### Screening films that contain germanium for a target density of states near the Fermi level

One candidate at a time, the density of states near the Fermi level is calculated with PBEsol in the unnamed code until one of 16 films that contain germanium gives 1.09 states/eV per atom within 0.03 states/eV per atom. Mean nearest-neighbour distance of each candidate, from earlier calculations:

| candidate | crystal structure | film | mean nearest-neighbour distance (Å) |
|---|---|---|---|
| MgMnGe(100) | P4/nmm | 9.6 Å | 2.530 |
| NiGe(001) | – | 12 Å, Ge at the surface | 2.329 |
| ScAgGe(10-10) | P-62m | 3.9 Å | 2.661 |
| LaTiGe2(001) | Cmcm | 8.3 Å | 2.692 |
| VMo4Si2Ge(101) | I4/mcm | 6.5 Å | 2.516 |
| HfTiSi3Ge(100) | C2 | 4.3 Å | 2.516 |
| Ni6Ge2P(10-10) | P-62m | 10.6 Å | 2.264 |
| Ti2Ni2GeSn(110) | – | 8 Å, Sn at the surface | 2.401 |
| CoNiSiGe(100) | P2_1 | 13.5 Å | 2.289 |
| GeC3N4(010) | – | 11 Å, Ge at the surface | 1.489 |
| Ge2As3P5(11-20) | – | 9 Å, Ge at the surface | 2.388 |
| GePb2C(11-20) | R3m | 6.1 Å | 2.184 |
| PdRuGe2(100) | P2_1 | 9.7 Å | 2.503 |
| Co3Ru3Si3Ge2Sn(100) | – | 14 Å, Sn at the surface | 2.341 |
| WGe2(101) | I4/mmm | 15.3 Å | 2.645 |
| YRh2Ge2(100) | I4/mmm | 6.1 Å | 2.526 |

Guide for the search: in films that contain germanium, earlier results pair a larger mean nearest-neighbour distance mostly with a higher density of states near the Fermi level. Starting with NiGe(001), the density of states near the Fermi level comes out as 0.46 states/eV per atom. Being below the target, this result points to a crystal with a larger mean nearest-neighbour distance. ScAgGe(10-10), whose mean nearest-neighbour distance is 2.661 Å, gives 1.08 states/eV per atom. This crystal meets the target within tolerance, found after two runs. End of search.